Strain along [1-100] under uniaxial stress and the mean nearest-neighbour distance of WSeS (P-3m1)

For WSeS (P-3m1), the aim is a mean nearest-neighbour distance of 2.4437 Å within 0.0009 Å, reached by varying the strain along [1-100] under uniaxial stress. The runs use PBE+D3(BJ) in VASP 6.6.1. Calculations are available only at the settings -2.4, -1.2, 0, +1.2 and +2.4 %.

At 0 %, the initial run gives 2.4524 Å. The value obtained so far is too high. Since stretching a crystal usually moves its atoms apart, the next run uses -1.2 %, which gives 2.4434 Å. The target of 2.4437 Å is thereby met within the tolerance, and the search ends after two runs. Between the calculated points, the exact target of 2.4437 Å corresponds to roughly -1.16 %.